Which of 10 films with (110) faces has an electron affinity of 3.582 eV, within 0.100 eV? You calculate the electron affinity for one candidate at a time with PBEsol in VASP. The following table shows, for each candidate, the band gap that earlier calculations report.

| candidate | crystal structure | film | band gap (eV) |
|---|---|---|---|
| BaZnF4(110) | Cmc2_1 | 8.0 Å | 4.482 |
| AlAs(110) | zinc blende | 8.0 Å | 1.045 |
| MgO(110) | rock salt | 11.9 Å | 2.135 |
| ZnBe3O4(110) | Amm2 | 5.1 Å | 2.965 |
| MgSiP2(110) | I-42d | 8.1 Å | 1.062 |
| ZrO2(110) | – | 7 Å, Zr at the surface | 3.238 |
| ScAl2InN4(110) | Imma | 4.3 Å | 1.183 |
| Mg2P2O7(110) | C2/m | 10.0 Å | 4.942 |
| Rb2Na3I5(110) | – | 11 Å, Rb at the surface | 3.223 |
| SiGe2Sn(110) | I-42d | 8.2 Å, H-capped | 1.054 |

For films with (110) faces, previous calculations show that band gap and electron affinity mostly move in opposite directions. A larger band gap thus points to a smaller electron affinity, and we choose accordingly.

The first candidate is MgSiP2(110), and its electron affinity comes out as 4.338 eV.

That is too high, so the next candidate has a larger band gap: MgO(110), with 2.135 eV. It gives 2.544 eV.

From a linear estimate, the target sits at a band gap of about 1.514 eV. ScAl2InN4(110), with 1.183 eV, is the nearest candidate left and gives 3.139 eV.

The search ends here without a match. The results so far and the rule that guides the search place the band gap of the wanted crystal between 1.062 eV and 1.183 eV, but none of the untried candidates lies in that range. The closest result is that of ScAl2InN4(110), at 3.139 eV.